### Selecting films with (001) faces by ionisation energy

Among 9 films with (001) faces, the one sought has an ionisation energy of 4.6 eV, allowing 0.1 eV. Its ionisation energy is obtained candidate by candidate with r2SCAN in VASP.

From earlier calculations, the band gap of every candidate is already known:

| candidate | crystal structure | film | band gap (eV) |
|---|---|---|---|
| Si(001) | Ia-3 | 6.7 Å, H-capped | 1.045 |
| KI(001) | – | 8 Å, K at the surface | 4.458 |
| RuS2(001) | Pa-3 | 5.6 Å | 1.110 |
| BaCuO2(001) | Cmcm | 8.0 Å | 0.759 |
| LiInSi2O6(001) | C2/c | 10.1 Å | 2.226 |
| GaAs(001) | Pa-3 | 6.9 Å | 1.572 |
| Li9Bi2Sb(001) | Immm | 21.0 Å | 1.032 |
| ZrTiO4(001) | P2_1 | 15.4 Å | 3.011 |
| GeSn(001) | Pmma | 6.2 Å, H-capped | 0.903 |

Within films with (001) faces, earlier results link a larger band gap to a higher ionisation energy in most cases, which guides the choice of candidates.

The search opens with RuS2(001), whose ionisation energy comes out as 5.1 eV. Too high a value calls for a smaller band gap. The candidate BaCuO2(001), with 0.759 eV, is calculated next and gives 3.7 eV. A straight line through the last two results puts the target at a band gap of about 0.985 eV. Of the remaining candidates, Li9Bi2Sb(001) comes nearest (1.032 eV) and gives 4.1 eV. The value is below the target. A candidate with a larger band gap, Si(001) at 1.045 eV, gives 4.5 eV. That value meets the target of 4.6 eV, so this crystal is the one looked for.